The task here is to pick out, from 10 films that contain nitrogen, one with a surface energy of 1.013 J/m² to within 0.070 J/m². The surface energy is calculated one crystal after another, using AM05 in SIESTA 5.4.2. Earlier calculations give the mean nearest-neighbour distance of every candidate, listed below.

```
candidate	crystal structure	film	mean nearest-neighbour distance (Å)
Cd2NF(11-20)	R-3m	3.5 Å	2.22
YSc2N3(110)	I4/mmm	6.9 Å	2.21
SrZnNF(100)	P4/nmm	3.7 Å	2.20
InN(110)	zinc blende	12.5 Å	2.15
Ba2N(10-11)	R-3m	16.8 Å	2.64
TiHgN2(11-20)	P3m1	3.4 Å	1.91
AlN(11-20)	wurtzite	7.8 Å	1.85
Hf3C2N(001)	I4/mmm	6.9 Å	2.23
Na3N(11-20)	P6/mmm	6.6 Å	2.36
ZrNF(110)	half-Heusler	9.1 Å	2.15
```

Among films that contain nitrogen, a larger mean nearest-neighbour distance has mostly gone with a lower surface energy in earlier results, so the search uses that as a guide. I started with YSc2N3(110), which gives a surface energy of 1.120 J/m². That's too high, so next is a crystal with a larger mean nearest-neighbour distance: Cd2NF(11-20), at 2.22 Å. It gives 0.989 J/m². That matches the target of 1.013 J/m², and the search is done after two runs.